## The share of Zr replaced by Hf that gives ZrTiH2 (Pm) a chosen lattice parameter b

The search varies the share of Zr replaced by Hf until the lattice parameter b of ZrTiH2 (Pm) matches 3.150 Å within 0.001 Å, using SevenNet-l3i5 in SevenNet. Runs are possible at 0, 33.3, 66.7 and 100 % only.

The search begins at 0 %, which yields 3.167 Å. The first result, from a setting at the end of the range, lies above the target. The remaining settings all lie on one side, and the search picks 66.7 % from them. This run returns 3.150 Å. This lies within the tolerance, so the search stops here.